We ask at which thickness of a film with (100) faces the surface energy of TaWN2 (Imm2) reaches 2.28 J/m², within 0.02 J/m², and answer this with PBE calculations in GPAW. Calculations are available only at the following settings: 4.4, 5.8, 7.3 and 8.8 Å.

At 4.4 Å, the initial run returns 2.57 J/m².

With the extreme setting already giving too high a value, the search can only proceed in one direction. The next run therefore uses 5.8 Å, and the value it gives is 2.33 J/m².

The value approached the target but did not reach it. Moving on to 7.3 Å, the result is 2.29 J/m².

With the result now inside the tolerance, the search ends. It required three runs in all.